The aim here is to find the biaxial strain in the (0001) plane at which the volume per atom of Ti2TaSiC2 (P6_3mc) reaches 12.59 Å³ within 0.02 Å³, using PBE calculations in VASP 6.6.1. Runs are available at 0, +0.75, +1.5 and +2.25 % and at no other settings, which means the setting in question can only be one of these.

The first run, at 0 %, gives 12.32 Å³. It is known that stretching a crystal usually gives it more volume. With the current value too low, this pointed the search toward +0.75 %, and the run there gave 12.42 Å³. From a straight line through the last two runs, the target should be reached at about +2.03 %. The next run is therefore made at +2.25 %, the nearest setting available, and gives 12.63 Å³. With the target enclosed by the runs at +0.75 % and +2.25 %, the calculation is repeated at +1.5 %, in between, yielding 12.53 Å³. The search ended without a setting inside the tolerance. Between the neighbouring settings +1.5 % and +2.25 %, the results bracket 12.59 Å³, yet both miss it by too much. The closest is +2.25 % with 12.63 Å³, while linear interpolation places the target near +1.95 %.